Finding the pressure that gives AlGaIn2O6 (R3) the density we want

Our task is to find the pressure at which AlGaIn2O6 (R3) has a density of 6.73 g/cm³, within 0.02 g/cm³. We shall do this by running PBE calculations in VASP 6.6.1. Runs are possible at 0, 2.5, 5, 7.5 and 10 GPa, and at no other settings in between or beyond these.

We begin at 0 GPa, which gives 6.35 g/cm³.

At the moment the value is too low. It helps to recall that pressure raises the density. Following this, we choose 2.5 GPa, and the result is 6.45 g/cm³.

A straight line through the last two runs reaches the target at about 9.5 GPa. The nearest setting available is 10 GPa, which gives 6.72 g/cm³.

That falls within the tolerance, and the search is complete.

The table below lists every run described above, in the order in which they were carried out.

```
pressure (GPa)  density (g/cm³)
0                          6.35
2.5                        6.45
10                         6.72
```